For a set of 10 crystals of space group I4/mmm, a candidate with a volume per atom of 16.897 Å³, within 0.300 Å³, was sought. The calculations were performed with the unnamed code and PBE, one candidate at a time. The following table gives the known mean atomic mass for each candidate.

```
candidate  mean atomic mass (u)
GdPd2P2                    86.4
CeCu2Ge2                   82.5
TiAl2Rh                    51.2
TiAl2Ir                    73.5
TiAl2Co                    40.2
Y2ScGaN4                   43.6
LaPd2Ge2                   99.4
Ca4P2O                     34.0
YRu2P2                     70.6
Sc4AlN5                    27.7
```

The choice of the next candidate was based on earlier results for crystals of space group I4/mmm, according to which a higher mean atomic mass is mostly accompanied by a larger volume per atom.

For TiAl2Ir, the first candidate, the volume per atom was calculated as 14.780 Å³. This result is too low, so a crystal with a higher mean atomic mass was chosen next: GdPd2P2, whose mean atomic mass is 86.4 u. It gave 16.887 Å³. This crystal is therefore the one that was sought, and the search was ended.